Searching crystals that contain arsenic for a target band gap

Target: a band gap of 1.377 eV, within 0.070 eV. Candidates: 12 crystals that contain arsenic. I calculate them one by one with r2SCAN, in GPAW 26.7.0. The geometries come from an earlier PBE relaxation.

The mean atomic mass of each candidate is already known:

| candidate | mean atomic mass (u) |
|---|---|
| Ga2SbAs (P3m1) | 84.03 |
| AlIn2SbAs2 (P3m1) | 88.04 |
| AlInAsP (Pmm2) | 61.92 |
| Al5GaAsP5 (Pmm2) | 36.20 |
| AuAsS (Pnma) | 101.32 |
| Al2In2Sb3As (Pmm2) | 90.48 |
| Al2AsP (R3m) | 39.96 |
| ZrAs (P6_3/mmc) | 83.07 |
| GaAl3As4 (P-43m) | 56.29 |
| K2PdAs2 (Cmcm) | 66.89 |
| Y2ScAsN4 (Pmm2) | 44.21 |
| AlInAsP (R3m) | 61.92 |

Previous results for crystals that contain arsenic link mean atomic mass and band gap. Those with a higher mean atomic mass mostly have a smaller band gap, and I choose on that basis. First candidate: Al2In2Sb3As. Result: 0.530 eV. That is below the target. Next is K2PdAs2, with a lower mean atomic mass of 66.89 u. Result: 0.914 eV. The last two results, joined by a straight line, point to a mean atomic mass of about 38.45 u. I pick Al2AsP, at 39.96 u, and get 1.755 eV. A linear estimate gives a mean atomic mass of about 52.06 u. Among the remaining candidates, GaAl3As4 is closest with 56.29 u. It gives 1.420 eV. That matches 1.377 eV, so the search ends here.